The aim is to find, among 13 crystals that contain manganese, a crystal whose Debye temperature is 571.42 K to within 20.00 K. Candidates were calculated one after another using PET-OMat-S in UPET.

The table below gives, for each candidate, the mean nearest-neighbour distance obtained in earlier calculations.

```json
[
  {"candidate": "Mn2Al (I4/mmm)", "mean nearest-neighbour distance (Å)": 2.4128},
  {"candidate": "MnCuAgSiTe4 (I-4)", "mean nearest-neighbour distance (Å)": 2.6271},
  {"candidate": "MnCr2Ni2Pt3 (Cmmm)", "mean nearest-neighbour distance (Å)": 2.6400},
  {"candidate": "Mn2NiAgSb2 (R3m)", "mean nearest-neighbour distance (Å)": 2.5886},
  {"candidate": "Mn2CoCuGeSn (P3m1)", "mean nearest-neighbour distance (Å)": 2.5236},
  {"candidate": "Mn3Fe6Si2Ge (Immm)", "mean nearest-neighbour distance (Å)": 2.4095},
  {"candidate": "MnCd3Te4 (P-43m)", "mean nearest-neighbour distance (Å)": 2.7867},
  {"candidate": "MnCoSb4 (P2/m)", "mean nearest-neighbour distance (Å)": 2.5767},
  {"candidate": "MnCrB8 (C2/m)", "mean nearest-neighbour distance (Å)": 1.7940},
  {"candidate": "MnCoNiPd (Pmmm)", "mean nearest-neighbour distance (Å)": 2.5867},
  {"candidate": "MnFeB (Ima2)", "mean nearest-neighbour distance (Å)": 2.1261},
  {"candidate": "Mn4Ga5Ni (P4/mmm)", "mean nearest-neighbour distance (Å)": 2.6050},
  {"candidate": "Ti2MnRh (P4/mmm)", "mean nearest-neighbour distance (Å)": 2.6036}
]
```

In earlier results for crystals that contain manganese, crystals with a larger mean nearest-neighbour distance have mostly shown a lower Debye temperature. This observation is used to choose among the candidates. For MnFeB, the first candidate, the calculated Debye temperature is 661.26 K. The next candidate is Mn3Fe6Si2Ge, selected for its larger mean nearest-neighbour distance of 2.4095 Å, since the previous value was too high. Its result is 578.63 K. This is the crystal that was looked for, and the search concludes after two runs.